The task is to find, among 9 crystals of two elements, a crystal whose elastic constant C13 is 110.06 GPa, to within 3.00 GPa. Each candidate is calculated in turn with PET-MAD-S 1.6 in UPET.

The following table shows the volume per atom of the candidates, as found in earlier calculations.

| candidate | volume per atom (Å³) |
|---|---|
| Au5Sn (R32) | 18.6 |
| Ta3Nb2 (I4/mmm) | 18.2 |
| MgAl7 (R-3m) | 16.6 |
| BaBi2 (P6/mmm) | 40.1 |
| Mg2Pb (CdI2 type) | 25.0 |
| InPd5 (R32) | 15.7 |
| Al5Pt (I4/mcm) | 16.5 |
| TaGe (I4_1md) | 17.7 |
| SiPb3 (P3m1) | 35.7 |

Since earlier results for crystals of two elements show that a larger volume per atom mostly goes with a lower elastic constant C13, we can use the volume per atom to guide the choice.

Our first choice is TaGe, and its elastic constant C13 turns out to be 101.71 GPa. That is too low, so the next candidate should have a smaller volume per atom: InPd5, at 15.7 Å³. It gives 110.20 GPa. Since the result lies within the tolerance of the target, this is the crystal we were searching for.